The search covers 14 crystals that contain chlorine for a band gap of 2.295 eV ± 0.200 eV. Each candidate is calculated separately with r2SCAN in GPAW 26.7.0. The candidates and their formation energies, from earlier calculations:

| candidate | formation energy (eV/atom) |
|---|---|
| KNaCl2 (P4/mmm) | -2.1168 |
| ZnSnPbCl6 (P312) | -1.1888 |
| Cs2GeSnCl6 (Pm) | -1.5980 |
| Cd4CCl4 (I4/mmm) | -0.4976 |
| ScAg3Cl4F2 (I4/mmm) | -1.6036 |
| Cs2SnCl6 (Fm-3m) | -1.8051 |
| Cs3P2Cl9 (P-3m1) | -1.4324 |
| KSrCl3 (P4/mbm) | -2.5518 |
| MgZn3Cl8 (Immm) | -1.5035 |
| Cs2ClF (R-3m) | -2.5252 |
| Pd2Sb2PCl (P2_1) | -0.3816 |
| CsGeBrCl2 (Cm) | -1.4795 |
| Ba2CuCl2O2 (I4/mmm) | -2.3066 |
| K2WCl6 (Fm-3m) | -1.5471 |

In earlier results for crystals that contain chlorine, the formation energy and the band gap mostly move in opposite directions. A candidate with a higher formation energy is therefore expected to have a smaller band gap.

Starting with MgZn3Cl8, the calculated band gap is 3.704 eV. ZnSnPbCl6 follows, chosen for its higher formation energy of -1.1888 eV/atom. Result: 1.944 eV. A straight-line estimate gives a formation energy of about -1.2516 eV/atom. Of the remaining candidates, Cs3P2Cl9 at -1.4324 eV/atom is nearest. Result: 2.333 eV. The result lies within the tolerance, so the search stops at this crystal.